At which share of Mg replaced by Al does the lattice parameter c of Mg (hcp) reach 5.175 Å, within 0.020 Å? We answer this with MACE-MPA-0 calculations in MACE 0.3.16. We can only run the calculation at 0, 37.5, 50, 87.5 and 100 %. No other settings are available.

The first run, at 37.5 %, gives 4.947 Å. The result is too low, and one run cannot tell us which way to move. At 50 % we get 4.884 Å. The last step went the wrong way. So we go to the other side, to 0 %. It gives 5.176 Å. This meets the target. The search is over after three runs.